**Finding the strain along [1-100] under uniaxial stress that gives LaYO3 (P3m1) a chosen mean nearest-neighbour distance**

This section searches for the strain along [1-100] under uniaxial stress that gives LaYO3 (P3m1) a mean nearest-neighbour distance of 2.319 Å, within 0.001 Å, using PBE in Quantum ESPRESSO 7.5. Runs are limited to -2.25, -1.5, -0.75 and 0 %, and no other setting can be chosen.

The first run, at -1.5 %, gives 2.326 Å. The next run uses -2.25 %. It was chosen because the value so far is too high and because stretching a crystal usually moves its atoms apart. The result is 2.320 Å. The result is within the tolerance, which ends the search.